This search covers 13 crystals of three elements. The goal is a band gap of 3.36 eV within 0.10 eV, and we calculate candidates one at a time using WC in FLEUR. Before these calculations, all structures were relaxed with PBEsol. The table below lists the mean atomic mass of each candidate, which is already known.

| candidate | structure | mean atomic mass (u) |
|---|---|---|
| AlCu2Ru | P-3m1 | 63.8 |
| SiGeO4 | I-4m2 | 27.5 |
| NaTaO3 | P4/mbm | 50.4 |
| Zr4Si7Ge | C2 | 52.8 |
| ZrTi3N4 | Cmmm | 36.4 |
| TiNbRu2 | Heusler | 85.7 |
| VNiPt | C2/c | 101.6 |
| ZnHgS2 | R3m | 82.5 |
| Cu3BiS3 | R-3 | 70.8 |
| Al3GaO6 | R3 | 24.7 |
| GaInP2 | R-3m | 61.6 |
| InAlN2 | Cm | 42.5 |
| K2SnCl6 | Fm-3m | 45.5 |

In earlier results for crystals of three elements, the ones whose mean atomic mass is higher mostly have a band gap that is smaller, so the mean atomic mass is a useful guide here.

1. The first candidate is ZnHgS2, and its band gap comes out as 0.32 eV.
2. That is too low, so a crystal with a lower mean atomic mass is next: ZrTi3N4, whose mean atomic mass is 36.4 u. It gives 0.00 eV.
3. The step to ZrTi3N4 went against expectations and away from the target. The mean atomic mass alone does not decide the outcome, and we continue from here. Since the value fell short of the target, the next candidate was chosen with a lower mean atomic mass. The calculation for Al3GaO6 (24.7 u) yielded 4.77 eV.
4. A straight line through the last two results puts the target at a mean atomic mass of about 28.2 u. Of the candidates left, SiGeO4 comes nearest (27.5 u), and it gives 3.39 eV.

So this is the one, and no further candidates need checking.